Tuning the net spin moment per atom of Co (fcc) by share of Co replaced by Cu

Here we look for the share of Co replaced by Cu at which the net spin moment per atom of Co (fcc) equals 1.3 μB, within 0.1 μB, based on AM05 calculations in SIESTA. All calculations start from structures that had already been relaxed with PBE. Runs are available only at the following settings: 0, 25, 50 and 75 %.

The first calculation is done at 0 % and comes out at 1.6 μB. A first run at the edge of the range gave too high a value. There is nothing further out to try, so the search moves inward to 50 %, which yields 0.9 μB. A straight line through the last two runs reaches the target at about 21 %. The nearest available setting is 25 %, which gives 1.3 μB. That is within the tolerance, so the search ends here.